**Adjusting biaxial strain in the (001) plane to bring NiSi2 (fluorite) to a target strain normal to the plane**

For NiSi2 (fluorite) I look for the biaxial strain in the (001) plane that brings the strain normal to the plane to -1.22 %, give or take 0.20 %, using r2SCAN in VASP. My calculations are restricted to -1.5, -0.75, +0.75 and +1.5 %, so the answer has to come from those runs.

At -1.5 % the first run gives 2.16 %. A crystal that is stretched in a plane usually gets thinner across it. With the current value too high, that points me to +0.75 %, and the run there gives -1.15 %. That is within the tolerance, so I stop here after two runs.